We ask at which biaxial strain in the (100) plane the volume per atom of In2Cd3SiO8 (Cm) reaches 13.893 Å³, within 0.030 Å³. PBE calculations in VASP 6.6.1 answer this. Calculations are available only at -2, -1, 0, +1 and +2 %.

The first run, at 0 %, gives 13.745 Å³.
The value so far is too low. Since stretching a crystal usually gives it more volume, the next run uses +2 %. It gives 14.049 Å³.
The last two runs suggest, by a straight line, about +1.0 %. The closest setting we can use is +1 %. It yields 13.899 Å³.
This value is close enough to 13.893 Å³. The search is complete after three runs.